Which of 13 crystals of space group Pm-3m has a bulk modulus of 100 GPa, within 4 GPa? We calculate the bulk modulus for one candidate at a time, with LDA in SIESTA.

Here is the volume per atom of each candidate, as known from earlier calculations.

| candidate | volume per atom (Å³) |
|---|---|
| SrPb3S4 | 25.54 |
| Ca3SnSe | 30.09 |
| Ca3SnO | 20.90 |
| Li12Bi3Sb | 17.39 |
| Ca3SnS | 27.66 |
| Mg3CuO4 | 9.04 |
| Sr3PbS4 | 25.83 |
| ScSn3As4 | 22.55 |
| Na4H3I | 21.14 |
| Sc3AlN | 16.31 |
| Ge | 19.10 |
| Ca3SnTe4 | 30.70 |
| Te | 31.67 |

Earlier results for crystals of space group Pm-3m show that those with a larger volume per atom mostly have a lower bulk modulus. We use this to guide the choice. We start with Li12Bi3Sb. The result is 34 GPa. The result lies below the target. The next candidate needs a smaller volume per atom. We take Mg3CuO4 (9.04 Å³) and get 181 GPa. We draw a straight line through the last two points. It predicts the target near a volume per atom of 13.64 Å³. The closest remaining candidate is Sc3AlN (16.31 Å³). Its result is 123 GPa. Compare the remaining candidates with the range from 16.31 Å³ to 17.39 Å³. The results so far and the search rule put the wanted volume per atom inside this range. No untried candidate lies inside it. The search therefore ends without a result. Of the crystals computed, Sc3AlN gives the closest value, 123 GPa.